The task in this entry is to find the biaxial strain in the (001) plane at which the density of Ba2BiSbO6 (Fm-3m) comes to 7.020 g/cm³, with a tolerance of 0.020 g/cm³. I use PET-OMat-S+D3(BJ) in UPET. I can only run calculations at the following settings: -1.2, 0, +1.2 and +2.4 %.

I start at 0 % and obtain 7.270 g/cm³.

So far the result is too high. It is known that stretching a crystal usually lowers its density. This points me to +2.4 %, and that run gives 7.016 g/cm³.

This run settles the question. The setting +2.4 % gives 7.016 g/cm³.

Exactly 7.020 g/cm³ would, by interpolation between the runs, lie at about +2.36 %.